**Determination of the biaxial strain in the (10-10) plane at which Hf4TiCN4 (R3m) attains a target mean nearest-neighbour distance**

The question addressed here was at which biaxial strain in the (10-10) plane the mean nearest-neighbour distance of Hf4TiCN4 (R3m) would equal 2.1787 Å to within 0.0020 Å. It was answered with SevenNet-0 calculations in SevenNet 0.13.0. The grid of settings comprised -4.5, -3, -1.5 and 0 % only.

A first calculation was made at -1.5 % and gave 2.2091 Å. The result was too high. It is known that stretching a crystal usually moves its atoms apart. The search therefore moved to -3 %, and this run gave 2.1940 Å.

According to a linear estimate based on the last two runs, the target lay at about -4.5 %. The next run was therefore made at -4.5 %, giving 2.1799 Å. This was within the tolerance, and the search ended.